### The basal-plane product of resistivity and mean free path of Ti (hcp) as a function of biaxial strain in the (0001) plane: locating a target value

We look for the biaxial strain in the (0001) plane that brings the basal-plane product of resistivity and mean free path of Ti (hcp) to 11.85 ×10⁻¹⁶ Ω m², allowing a tolerance of 0.06 ×10⁻¹⁶ Ω m². The calculations use AM05 in VASP. Since calculations could be done at -1.6, -0.8, 0, +0.8 and +1.6 % only, the question must be answered among these values.

At 0 %, the starting point, the result is 12.43 ×10⁻¹⁶ Ω m².

This is too high, and a single run does not tell us which way to move, so a second run is made at +1.6 %. It gives 11.83 ×10⁻¹⁶ Ω m².

The result is therefore acceptable and no further runs are needed.

If we interpolate between the runs, we find that precisely 11.85 ×10⁻¹⁶ Ω m² corresponds to about +1.547 %.